We search among 10 crystals of space group P-6m2 for one with a density of states near the Fermi level of 0.508 states/eV per atom. A difference of 0.030 states/eV per atom is allowed. Each candidate is calculated in turn with r2SCAN in the unnamed plane-wave code. We did not relax the structures again. They had been relaxed with PBE+D3(BJ) before.

The mean atomic mass is already known for every candidate. The table lists it.

| candidate | mean atomic mass (u) |
|---|---|
| NbSbTe4 | 120.84 |
| VWSe4 | 91.78 |
| NbPF | 47.63 |
| TaMoSe4 | 98.80 |
| ReMoS4 | 68.40 |
| ReTeS | 115.29 |
| NbPI | 83.59 |
| VWS4 | 60.50 |
| TaTeS | 113.54 |
| ZrReS4 | 67.61 |

Earlier results for crystals of space group P-6m2 show a pattern. Those with a higher mean atomic mass mostly have a higher density of states near the Fermi level. We use this to choose the next candidate.

1. The first candidate is NbPF. Its density of states near the Fermi level comes out as 0.404 states/eV per atom.
2. The value is below the target. Next comes ZrReS4, whose mean atomic mass is higher at 67.61 u. The result is 0.499 states/eV per atom.

With this crystal the search is complete.